### Finding a target density of states near the Fermi level among crystals of space group R3

8 crystals of space group R3. Looking for a density of states near the Fermi level of 0.35 states/eV per atom (within 0.03 states/eV per atom). One calculation per candidate, PBEsol in FLEUR MaX-R8.1. Geometry came from an earlier relaxation with r2SCAN, not with the method used here. Each candidate's mean atomic mass is already available. Here it is.

| candidate | mean atomic mass (u) |
|---|---|
| Co3PdSi4 | 49.44 |
| Co3PtSi4 | 60.53 |
| Ni3PtSi4 | 60.44 |
| TiW | 115.85 |
| Ta3Nb3AlPt | 130.45 |
| Si7Ge | 33.65 |
| Al3Pd4Ge | 72.41 |
| Al3Pd4Pb | 89.23 |

For crystals of space group R3, a higher mean atomic mass mostly goes with a higher density of states near the Fermi level. That is from earlier results. We use it to pick the next candidate.

Run 1 is Co3PtSi4. Its density of states near the Fermi level comes out at 0.44 states/eV per atom.

Too high. Next comes Co3PdSi4, whose mean atomic mass is lower at 49.44 u. Its result is 0.43 states/eV per atom.

The value is too high. With a lower mean atomic mass of 33.65 u, Si7Ge is next and gives 0.12 states/eV per atom.

End of search. Going by the results and the rule used, the mean atomic mass we want is between 33.65 u and 49.44 u. No candidate left to try is in that window. Nearest so far: Co3PdSi4 (0.43 states/eV per atom).